Finding the thickness of a film with (001) faces that gives BaI2 (Pnma) its desired ionisation energy

The aim here is to find the thickness of a film with (001) faces at which BaI2 (Pnma) attains an ionisation energy of 6.876 eV, to within 0.010 eV. The answer comes from calculations with r2SCAN, run in GPAW. The atomic positions and cell shapes come from a prior relaxation at the PBEsol level. Within this study, a crystal can be computed at 5.3, 10.6, 15.9 and 21.1 Å only.

Starting at 21.1 Å gives a value of 5.816 eV.
The search began at the very edge of the available settings, and that first result fell short. The next step was therefore 10.6 Å, and it produced 6.917 eV.
With the target enclosed by the runs at 10.6 Å and 21.1 Å, the search continues at 15.9 Å and obtains 6.880 eV.
That is close enough to the target of 6.876 eV, so the search stops after three runs.